Tuning the lattice parameter c of In2TeSe (P4/mmm) by pressure

The target is a lattice parameter c of 7.295 Å for In2TeSe (P4/mmm), with a tolerance of 0.020 Å. The pressure is varied between runs, each calculated with LDA in CP2K. At settings other than 0, 1.5, 3 and 6 GPa, no runs could be done.

A first run is made at 1.5 GPa. It gives 7.520 Å.

The current result is too high, and pressure usually shortens the lattice parameters. This fixes the side on which the next setting is chosen. At 3 GPa the calculation gives 7.433 Å.

Drawing a straight line through the two most recent results gives an estimate of about 5.4 GPa. At the nearest available setting, 6 GPa, the value is 7.299 Å.

This lies within the tolerance, and the search ends after three runs.